**Finding a target volume per atom among crystals of space group Pm-3**

PBEsol calculations in VASP are used to find, among 11 crystals of space group Pm-3, one with a volume per atom of 18.531 Å³. A result within 0.100 Å³ counts as a match. Candidates are calculated one by one. The table below gives the known mean atomic mass of every candidate.

| candidate | mean atomic mass (u) |
|---|---|
| CoCuW6 | 153.2 |
| Ti7Ir | 65.9 |
| AlPtW6 | 165.6 |
| AlPtMo6 | 99.7 |
| Ta6AuPd | 173.6 |
| Ta6AlNi | 146.4 |
| Ti6CuIr | 67.9 |
| V6CdGe | 61.3 |
| Cr6CdGe | 62.1 |
| Nb6GaPt | 102.8 |
| Ta6SnPb | 176.5 |

For crystals of space group Pm-3, the mean atomic mass and the volume per atom mostly rise together. Earlier results show this. The choice of the next candidate follows it.

1. V6CdGe is calculated first. It gives 13.785 Å³.
2. This is too low. A crystal with a higher mean atomic mass is next: Ta6SnPb, with 176.5 u. It gives 18.472 Å³.

This crystal is the match. The search took two runs.